At which biaxial strain in the (110) plane does the volume per atom of Fe2CoAu (P4/mmm) come to 12.56 Å³, within 0.04 Å³? Calculations with PBE in VASP 6.6.1 answer this. Only the settings -4.5, -3, -1.5 and 0 % can be run.

The first run, at 0 %, gives 13.34 Å³. Status: too high. Because stretching a crystal usually gives it more volume, the search moves to -1.5 %, which yields 13.09 Å³. Drawing a straight line through the last two points puts the target near -4.7 %. The run at -4.5 %, the closest available setting, gives 12.56 Å³. This satisfies the tolerance, so no further runs are needed. Total: three runs.

All runs described above are listed below in the order in which they were made.

| strain (%) | volume per atom (Å³) |
|---|---|
| 0 | 13.34 |
| -1.5 | 13.09 |
| -4.5 | 12.56 |